This part records a search among 10 crystals that contain nitrogen for an elastic constant C12 of 185.5 GPa, within 3.0 GPa. Each candidate was calculated on its own with PBE in GPAW. Earlier calculations give the volume per atom for all candidates. I list them below.

```
candidate          volume per atom (Å³)
YScInN3 (P3m1)                   12.994
Si3N4 (Fd-3m)                     8.513
NbN (I4_1md)                     10.875
AlIn3N4 (P3m1)                   14.610
ScInN2 (R-3m)                    12.186
WN (wurtzite)                    11.851
YAlN2 (P4/mmm)                   12.204
Hf2SN2 (P6_3/mmc)                14.424
AlBN2 (P3m1)                      8.383
Al4PN3 (P-43m)                   12.913
```

Among crystals that contain nitrogen, the earlier calculations mostly pair a larger volume per atom with a lower elastic constant C12. I applied this rule only to crystals that contain nitrogen when choosing the next candidate.

First I calculated Al4PN3 and got 113.8 GPa. Since the result was too low, the next candidate needed a smaller volume per atom. I chose NbN, with 10.875 Å³, and got 137.6 GPa. To bring the value up, I turned to a crystal with a smaller volume per atom. That was Si3N4, at 8.513 Å³, which gave 184.5 GPa. The value is close enough to 185.5 GPa, so this crystal is the one I wanted, found after three runs.